## Searching crystals that contain tin for a target Fermi velocity

To determine which of 9 crystals that contain tin has a Fermi velocity of 3.833 ×10⁵ m/s (tolerance 0.200 ×10⁵ m/s), successive vdW-DF-cx calculations were performed in SIESTA, one candidate at a time.

Values of mean nearest-neighbour distance for each candidate, taken from earlier calculations, are listed below.

```
candidate  structure  mean nearest-neighbour distance (Å)
HfSiSnC         Pmm2                               2.1801
ZnSnS2          P4mm                               2.5339
HgSnS2          P4mm                               2.6612
GeSnPb2        P-4m2                               2.8293
InAuSn2        P-3m1                               2.8978
SnTe2      CdI2 type                               3.0729
Cu2SnSb        P-6m2                               2.6260
HgSnTeSe      P4/mmm                               2.9716
Ag2AuSn         P3m1                               2.9100
```

Earlier data for crystals that contain tin suggest that the mean nearest-neighbour distance and the Fermi velocity vary together: where the mean nearest-neighbour distance is larger, the Fermi velocity is mostly higher as well. The choice of candidates followed this pattern.

For the first candidate, GeSnPb2, the calculation gave 6.405 ×10⁵ m/s.

To lower the value, a candidate with a smaller mean nearest-neighbour distance was selected. ZnSnS2, with 2.5339 Å, gave 4.460 ×10⁵ m/s.

Since the value was too high, HfSiSnC was calculated next, its mean nearest-neighbour distance of 2.1801 Å being smaller. The result was 3.397 ×10⁵ m/s.

The search was therefore concluded without a match. The results, taken together with the guiding rule, place the mean nearest-neighbour distance of the sought crystal between 2.1801 Å and 2.5339 Å, whereas no remaining candidate lies in that interval. Of the crystals examined, HfSiSnC came nearest, with 3.397 ×10⁵ m/s.